Search over biaxial strain in the (001) plane for a set Fermi velocity of Sn (I4_1/amd)

Search for the biaxial strain in the (001) plane that brings the Fermi velocity of Sn (I4_1/amd) to 12.96 ×10⁵ m/s, within 0.02 ×10⁵ m/s, using PBEsol calculations in VASP. Possible settings for the runs: -1, 0, +1 and +2 % only.

Starting at 0 % gives 12.92 ×10⁵ m/s. Result below target, direction not yet known. A further run at +2 % gives 12.62 ×10⁵ m/s.

Reversed direction after a step the wrong way. The run at −1 % gives 12.96 ×10⁵ m/s. This is close enough to 12.96 ×10⁵ m/s, so the search ends here, after three runs.

Each of the runs above appears in the following table, in chronological order.

<table>
<tr><th>strain (%)</th><th>mean Fermi velocity (×10⁵ m/s)</th></tr>
<tr><td>0</td><td>12.92</td></tr>
<tr><td>2</td><td>12.62</td></tr>
<tr><td>−1</td><td>12.96</td></tr>
</table>